Here the candidates are 14 crystals that contain germanium, and the target is a minimum direct gap of 1.56 eV within 0.20 eV. We compute it with PW91 in VASP 6.6.1 for one crystal at a time. Each crystal structure was first relaxed with PBEsol, and the calculations started from these geometries. The mean atomic mass is already known for every candidate and is listed below.

| candidate | structure | mean atomic mass (u) |
|---|---|---|
| Ge3N4 | P6_3/m | 39.1 |
| Y2HfGeO7 | Cm | 49.2 |
| InAgGe2O6 | R-3 | 46.4 |
| MgZnGe2O6 | R3 | 33.1 |
| AlAgGe2O6 | R-3 | 37.6 |
| HgGeSe2 | Pmn2_1 | 107.8 |
| Sc2GeTe3Se | Imm2 | 89.2 |
| Ge4PbTe3Se2 | Cm | 103.8 |
| Si3GeC2 | C222_1 | 30.2 |
| Sc2GeTe2Se2 | Imm2 | 82.2 |
| ScAgGe2O6 | R-3 | 39.4 |
| Si2GeO6 | C222 | 25.0 |
| SiGe | zinc blende | 50.4 |
| Si5Ge3 | P3m1 | 44.8 |

Among crystals that contain germanium, a higher mean atomic mass has so far mostly gone with a smaller minimum direct gap. This guides the choice of the next candidate.

Starting with HgGeSe2, we find a minimum direct gap of 0.51 eV.

The result is below target, so Sc2GeTe2Se2, with a lower mean atomic mass of 82.2 u, is next. It gives 0.28 eV.

Against the expected trend, Sc2GeTe2Se2 takes us further from the target. The mean atomic mass alone does not decide the outcome, and we go on. As the value falls short of the target, the next candidate is chosen with a lower mean atomic mass. This is SiGe (50.4 u), which yields 1.57 eV.

This crystal matches the target of 1.56 eV, and the search ends after three runs.